# Selecting from crystals of four elements by formation energy

Among 17 crystals of four elements, the aim is to find a crystal with a formation energy of −0.63 eV/atom, within 0.10 eV/atom. Each candidate is calculated in turn, using WC in SIESTA 5.4.2.

The mean atomic mass of every candidate is already known and is listed in the table below.

| candidate | mean atomic mass (u) |
|---|---|
| Al2Ga3InN6 (P31m) | 38.50 |
| AlGa2InO6 (R3) | 37.72 |
| Li2LuYF8 (I-4) | 35.81 |
| GaInBiAs (Pmm2) | 117.11 |
| Al2Ga2As3P (Pm) | 56.14 |
| LuScV2O8 (I-4m2) | 37.48 |
| HfNb2MoN4 (P2/m) | 64.53 |
| CuAgPtSn (F-43m) | 121.30 |
| Ta2W2C3N (Fmm2) | 97.45 |
| TiWCN (R3m) | 64.43 |
| Al3In2As4P (Imm2) | 64.12 |
| ZrTi3Si2Ge2 (Pmm2) | 54.53 |
| ScTaPb2O6 (P4/mmm) | 73.63 |
| GaIn2SbAs2 (Imm2) | 95.16 |
| Ba2LiRuO6 (Fm-3m) | 47.87 |
| CuSbSeO (R3m) | 70.07 |
| AlGa7Sb3As5 (Cm) | 78.43 |

The choice is guided by earlier results for crystals of four elements, where the formation energy is mostly higher when the mean atomic mass is higher.

For Al3In2As4P, the first crystal calculated, the formation energy is −0.37 eV/atom. Since the result lies above the target, a crystal with a lower mean atomic mass is taken next: Al2Ga2As3P, at 56.14 u, which gives −0.41 eV/atom. This is too high, so the next candidate should have a lower mean atomic mass. The choice is Ba2LiRuO6, whose mean atomic mass is 47.87 u, and it gives −2.10 eV/atom. Following a straight line through the previous two results, the target should lie at a mean atomic mass near 55.06 u. Of the crystals not yet calculated, ZrTi3Si2Ge2 (54.53 u) is closest, giving −0.56 eV/atom. Since the result lies within the tolerance around the target of −0.63 eV/atom, this crystal is the one sought, and the search is complete.